The task is to find the share of Si replaced by Ge that gives Si3N4 (Fd-3m) a density of 6.29 g/cm³, to within 0.10 g/cm³. The density is calculated with MACE-MPA-0 in MACE 0.3.16. The available runs are limited to 0, 16.7, 50, 83.3 and 100 %.

The search starts at 0 %, where the value is 3.91 g/cm³. The opening run sat at one end of the range of settings. Its value is too low. This leaves only the settings on one side. The search continues with 50 %, which yields 5.33 g/cm³. A straight line through the last two runs reaches the target at about 84 %. The nearest available setting is 83.3 %, and it gives 6.03 g/cm³. By a linear estimate, the target lies at about 96 %. The closest setting we can use is 100 %, which gives 6.31 g/cm³. This meets the target of 6.29 g/cm³ within the tolerance. The search stops after four runs.